Finding the right minimum direct gap among crystals that contain sodium

Which of 15 crystals that contain sodium had a minimum direct gap of 7.0 eV, within 0.2 eV? The minimum direct gap was calculated for one candidate at a time with PBE0@PBE in GPAW. The calculations started from structures that had already been relaxed with PBEsol.

The table gives the mean atomic mass of each candidate, known in advance.

| candidate | structure | mean atomic mass (u) |
|---|---|---|
| NaAgO | I4/mmm | 48.95 |
| Na2ZrMoO6 | R3 | 32.91 |
| Na2H6SeSO10 | P1 | 16.15 |
| NaRhO2 | R-3m | 39.47 |
| Na6BiSbO8 | P2 | 37.29 |
| NaLiTa2O6 | R3 | 48.78 |
| NaLaZr2O6 | Imm2 | 44.03 |
| NaO3F | P2_13 | 18.00 |
| Na2MoSnO6 | R-3 | 35.66 |
| NaInSe2 | R-3m | 73.94 |
| RbNaO | P4/nmm | 41.49 |
| NaPN2 | I-42d | 20.49 |
| Na2S | antifluorite | 26.01 |
| NaAgBr2 | R-3m | 72.67 |
| Na2CdSnSe4 | C2/m | 74.12 |

The choice of candidates drew on a pattern seen earlier in crystals that contain sodium: where the mean atomic mass was higher, the minimum direct gap was mostly smaller.

The search began with Na2MoSnO6, which gave 5.1 eV. Since the value was below the target, Na2H6SeSO10 was tried next, with a lower mean atomic mass of 16.15 u. The result was 6.9 eV. The match was close enough to 7.0 eV, and the search among the crystals ended with this one.